### Searching crystals of space group P3m1 that contain carbon for a given formation energy

Which of 14 crystals of space group P3m1 that contain carbon has a formation energy of 1.0684 eV/atom, within 0.0900 eV/atom? The formation energy is calculated with optB88-vdW in CP2K 2026.2, one candidate at a time. The table lists the volume per atom of each candidate, taken from earlier calculations.

```
candidate   volume per atom (Å³)
Ti7SiC8                    11.93
ZrNb3Al2C2                 15.30
Si3Ge5Pb3C                 25.42
MoSi3C4                    11.13
Zr2HfCN2                   12.36
GePb6C5                    21.43
HfW2CN2                    10.80
TiTaCN                     10.87
SiGe7C8                    13.30
SiSn7C8                    16.93
WSi3C4                     11.12
TaWCN                      10.76
WSiC2                      11.78
ZrTa3Al2C2                 15.05
```

Earlier results for crystals of space group P3m1 that contain carbon show that those with a larger volume per atom mostly have a higher formation energy. This guides the choice of candidate.

First: TiTaCN. Result: -1.0314 eV/atom.

Since the value is too low, GePb6C5 is tried next for its larger volume per atom of 21.43 Å³. It gives 1.3395 eV/atom.

The last result is too high. A smaller volume per atom points to ZrNb3Al2C2 (15.30 Å³), which gives -0.6307 eV/atom.

The result falls short of the target, so a crystal with a larger volume per atom follows. SiSn7C8, with 16.93 Å³, gives 1.0972 eV/atom.

This is the crystal that was looked for, so the search ends.